We want the thickness of a film with (110) faces at which CaHg (CsCl type) has a mean nearest-neighbour distance of 3.237 Å, within 0.001 Å. To find it, runs are made with rev-vdW-DF2 in CP2K. The choice of settings is limited to 7.9, 10.5, 13.1 and 15.8 Å, and no further values can be calculated.

Starting at 10.5 Å, we obtain 3.230 Å. The result falls short of the target, but it does not tell us which way to go. A second run at 7.9 Å gives 3.221 Å. The last step went the wrong way, so the next run is at 13.1 Å, on the other side. It gives 3.237 Å. Since this is close enough to 3.237 Å, the search ends at this point.